### Determination of the biaxial strain in the (001) plane that yields a prescribed volume per atom in CoNi2Si2Ge (Pm)

For CoNi2Si2Ge (Pm), the biaxial strain in the (001) plane giving a volume per atom of 12.146 Å³ within 0.010 Å³ is searched for, using PET-OMat-S as implemented in UPET. The settings considered here are restricted to -1.5, 0, +1.5 and +3 %.

At 0 %, a value of 12.049 Å³ is obtained.

It is known that stretching a crystal usually gives it more volume. With the current value too low, the calculation was therefore repeated at +3 %, which yielded 12.248 Å³.

From a straight line through the two most recent results, the target is expected at about +1.5 %. The run is made at +1.5 %, the nearest available setting, and gives 12.144 Å³.

The result is therefore sufficiently close to the target of 12.146 Å³, and no further runs were needed.

A complete list of the runs, arranged chronologically, is given in the following table.

```json
[
  {"strain (%)": 0, "volume per atom (Å³)": 12.049},
  {"strain (%)": 3, "volume per atom (Å³)": 12.248},
  {"strain (%)": 1.5, "volume per atom (Å³)": 12.144}
]
```